Screening of crystals that contain cobalt for Debye temperature

The search seeks, among 11 crystals that contain cobalt, one with a Debye temperature of 540.77 K to within 10.00 K, calculating each candidate in turn with MACE-MPA-0 in MACE 0.3.16.

For each candidate, the mean nearest-neighbour distance from earlier calculations is as follows.

```json
[
  {"candidate": "CoCu3", "structure": "Cu3Au type", "mean nearest-neighbour distance (Å)": 2.549},
  {"candidate": "CoNiSn8", "structure": "C222", "mean nearest-neighbour distance (Å)": 2.701},
  {"candidate": "CrCo2NiB4", "structure": "Pm", "mean nearest-neighbour distance (Å)": 1.969},
  {"candidate": "Ta2Co9W", "structure": "R3m", "mean nearest-neighbour distance (Å)": 2.494},
  {"candidate": "Al4CoNi2Pt", "structure": "P4/mmm", "mean nearest-neighbour distance (Å)": 2.515},
  {"candidate": "MnCo2Ni5", "structure": "Cmmm", "mean nearest-neighbour distance (Å)": 2.491},
  {"candidate": "CoNiSn4", "structure": "P4/mmm", "mean nearest-neighbour distance (Å)": 2.694},
  {"candidate": "TiAlCoPt", "structure": "Pmmm", "mean nearest-neighbour distance (Å)": 2.607},
  {"candidate": "Co5NiPt2", "structure": "Immm", "mean nearest-neighbour distance (Å)": 2.583},
  {"candidate": "Fe2CoGe", "structure": "F-43m", "mean nearest-neighbour distance (Å)": 2.487},
  {"candidate": "Co3Ru", "structure": "Cmmm", "mean nearest-neighbour distance (Å)": 2.554}
]
```

Among crystals that contain cobalt, a larger mean nearest-neighbour distance has mostly gone with a lower Debye temperature in earlier results. The choice of candidates follows this rule.

1. The first calculation, of Al4CoNi2Pt, yields 418.73 K.
2. Too low, so the search turns to a smaller mean nearest-neighbour distance, choosing Fe2CoGe (2.487 Å), which gives 445.80 K.
3. To raise the result, CrCo2NiB4, with a smaller mean nearest-neighbour distance of 1.969 Å, is calculated next: 688.92 K.

The results so far and the search rule place the sought crystal at a mean nearest-neighbour distance between 1.969 Å and 2.487 Å, but none of the remaining candidates falls in this range. The closest result, 445.80 K, was obtained for Fe2CoGe.